### A prescribed mean nearest-neighbour distance for Ba2HfTiO6 (P4/mmm) and the biaxial strain in the (110) plane required to reach it

Calculations with PET-OMAD-S+D3(BJ), performed with UPET 0.3.1, are used to establish at which biaxial strain in the (110) plane the mean nearest-neighbour distance of Ba2HfTiO6 (P4/mmm) comes to 2.121 Å within 0.002 Å. The settings open to calculation are restricted to -3, -2, -1 and 0 %.

At 0 %, the first run yields 2.153 Å. Because the current result is too high and stretching a crystal usually moves its atoms apart, the search proceeds to −1 %. The value found there is 2.143 Å. If the last two runs are joined by a straight line, the target is reached at about −3.2 %. The nearest setting that can be used is −3 %, where the value is 2.122 Å. This is within the tolerance, and the search ends.

A summary of every run described so far is provided below, with the runs listed in the order in which they were made.

| strain (%) | mean nearest-neighbour distance (Å) |
|---|---|
| 0 | 2.153 |
| −1 | 2.143 |
| −3 | 2.122 |